The task is to find the pressure at which the volume per atom of MnS (NiAs type) reaches 13.7 Å³, to within 0.2 Å³. Calculations with PBE in VASP are used to answer it. For this study, calculations are possible at 0, 3, 6 and 9 GPa and at no other setting.

At 0 GPa the result is 16.1 Å³. With the current result too high, the search moves to 6 GPa, because pressure lowers the volume per atom. The new value is 14.1 Å³.

Still short of the target, though moving towards it. At 9 GPa, further on, the result is 13.1 Å³. The target of 13.7 Å³ falls between the results for the neighbouring settings 6 GPa and 9 GPa. Neither is within tolerance, so the search closes with no setting found. The best available is 6 GPa at 14.1 Å³, and a straight-line estimate puts the target near 7.2 GPa.